# Finding the thickness of a film with (100) faces at which HfO2 (P4_2/nmc) has a desired electron affinity

Using GPAW 26.7.0 with PBE, we searched for the thickness of a film with (100) faces that brought the electron affinity of HfO2 (P4_2/nmc) to 1.781 eV, within a tolerance of 0.020 eV. All calculations used structures previously relaxed with PBEsol. Only the settings 3.6, 5.4, 7.1 and 8.9 Å were available for the calculations.

The search began at 5.4 Å, which gave 2.037 eV.
The first value was too high. To find the direction of change, a run at 7.1 Å was added, yielding 1.990 eV.
Continuing in the same direction beyond the last setting, a run at 8.9 Å gave 1.789 eV.
The target of 1.781 eV was thus met within the tolerance, and no further runs were made.